Selecting, from crystals of two elements, a crystal of given density

Which of 12 crystals of two elements has a density of 2.3 g/cm³, within a tolerance of 0.3 g/cm³? To answer this, the density of individual candidates is calculated in turn with PBEsol in the unnamed plane-wave code.

Values of the mean atomic mass, available beforehand for every candidate, are collected in the table below.

| candidate | structure | mean atomic mass (u) |
|---|---|---|
| MoSe | I4mm | 87 |
| Be5Au | F-43m | 40 |
| YbSe | rock salt | 126 |
| MoSe | CsCl type | 87 |
| VI3 | P6_3/mmc | 108 |
| Mg2Sn | Fm-3m | 56 |
| SiO2 | P6_422 | 20 |
| MgO | P4_2/mnm | 20 |
| CuSn3 | P6_3/mmc | 105 |
| FePt2 | cubic Laves | 149 |
| ZrSi2 | Cmcm | 49 |
| HCl | I4mm | 18 |

Among crystals of two elements, a higher mean atomic mass has generally been found to accompany a higher density in earlier results. The selection of candidates is guided accordingly.

1. Starting with FePt2, the calculated density is 15.5 g/cm³.
2. The result is above the target, which points to a crystal with a lower mean atomic mass. For HCl, with a mean atomic mass of 18 u, the value obtained is 1.5 g/cm³.
3. The result is below the target, which points to a crystal with a higher mean atomic mass. For SiO2, with a mean atomic mass of 20 u, the value obtained is 2.4 g/cm³.

The result matches the target of 2.3 g/cm³ within the tolerance, so this crystal is identified as the one sought.